### Selecting from crystals that contain boron by band gap

The question here is which of 14 crystals that contain boron has a band gap of 3.5 eV, within 0.2 eV. The band gap is calculated one candidate at a time with SCAN in VASP 6.6.1.

The following table lists the mean nearest-neighbour distance of each candidate, taken from earlier calculations.

```
candidate    structure  mean nearest-neighbour distance (Å)
AlBAs2             R3m                                 2.18
RbZn2BCl2O3        R32                                 1.91
BN            wurtzite                                 1.56
AlBN2            P-4m2                                 1.69
AlBN2             P3m1                                 1.64
GaBN2              R3m                                 1.65
AlBP2              R3m                                 2.08
VB2             P6/mmm                                 1.91
LaScB2O6           R-3                                 1.56
YB6              Pm-3m                                 1.82
B6O               R-3m                                 1.57
Ga2BSbAs2         P3m1                                 2.29
InBN2              R3m                                 1.70
CaB6             Pm-3m                                 1.86
```

For crystals that contain boron, previous results indicate that the band gap is mostly smaller where the mean nearest-neighbour distance is larger. This trend is used to choose candidates. We start with BN, which gives 5.7 eV. The result lies above the target. We therefore move to a larger mean nearest-neighbour distance and calculate YB6 (1.82 Å), which yields 0.0 eV. From a linear estimate through the last two results, the target lies near a mean nearest-neighbour distance of 1.66 Å. The closest remaining candidate is GaBN2, at 1.65 Å, which gives 3.3 eV. The search is complete after three runs, with this crystal as the result.